Finding a crystal with a chosen electron affinity among films with (11-20) faces

We look for a crystal with an electron affinity of 4.798 eV, give or take 0.090 eV, among 10 films with (11-20) faces. Each candidate is calculated in turn with HSE06 in VASP. All structures used here were first relaxed with PBE.

The candidates and their band gap, as known from earlier calculations, are these:

<table>
<tr><th>candidate</th><th>crystal structure</th><th>film</th><th>band gap (eV)</th></tr>
<tr><td>Al3As2P(11-20)</td><td>P3m1</td><td>6.0 Å</td><td>1.0</td></tr>
<tr><td>ZnGeN2(11-20)</td><td>P3m1</td><td>9.6 Å</td><td>1.1</td></tr>
<tr><td>AlB2AsP2(11-20)</td><td>P3m1</td><td>3.5 Å</td><td>2.2</td></tr>
<tr><td>MgGeN2(11-20)</td><td>P3m1</td><td>9.7 Å</td><td>1.9</td></tr>
<tr><td>SiGe3(11-20)</td><td>P3m1</td><td>6.0 Å, H-capped</td><td>2.6</td></tr>
<tr><td>ZnBe3Te2S2(11-20)</td><td>R3m</td><td>3.8 Å</td><td>4.1</td></tr>
<tr><td>Cd2AsBr(11-20)</td><td>P3m1</td><td>9.0 Å</td><td>1.5</td></tr>
<tr><td>Cd2AsCl(11-20)</td><td>P3m1</td><td>4.5 Å</td><td>2.5</td></tr>
<tr><td>InBPN(11-20)</td><td>R3m</td><td>10.2 Å</td><td>1.0</td></tr>
<tr><td>LiMgH3(11-20)</td><td>R3c</td><td>5.0 Å</td><td>4.0</td></tr>
</table>

In films with (11-20) faces, as earlier results show, the electron affinity mostly decreases as the band gap becomes larger. This served as our guide in the search. For AlB2AsP2(11-20), the first candidate, the calculated electron affinity is 3.816 eV. To bring the value up, we take Al3As2P(11-20), which has a smaller band gap (1.0 eV). This gives 4.903 eV. The next candidate is chosen with a straight line through the last two results, which meets the target at a band gap of about 1.1 eV. This is closest to ZnGeN2(11-20) (1.1 eV), which gives 4.772 eV. This is within the tolerance of the target value, so this crystal is the one we wanted and no further candidates need to be checked.